At what biaxial strain in the (010) plane does the in-plane stress of Si3GeSn4 (Pmm2) come to -2.7 GPa, within 0.3 GPa? This is settled by calculations with PET-OMat-S in UPET 0.3.1. Runs could be performed at -2.4, -1.2, +1.2 and +2.4 % and at no other settings.

The search starts at -1.2 %, which gives -1.4 GPa.

The value so far is too high. Since more stretching needs more tensile stress, the next setting is -2.4 %, which gives -2.7 GPa. This is close enough to the target, and two runs suffice.